Runs with LDA in SIESTA 5.4.2 are used to determine the biaxial strain in the (001) plane at which Mn3Ni2AgP3 (Amm2) has a net spin moment per atom of 0.629 μB, within 0.004 μB. All structures used here had previously been relaxed with PBEsol. Runs can be carried out at -1.6, -0.8, 0, +0.8 and +1.6 %, and nowhere in between.

The first run, at +1.6 %, gives 0.711 μB. With the first result too high at an end of the range, only one side of the settings was left to try. Setting +0.8 % came next and yielded 0.693 μB. On a linear estimate from the two latest runs, the target lies near -2.04 %. The nearest setting is -1.6 %, giving 0.627 μB. The result is within the tolerance, and no further runs are needed.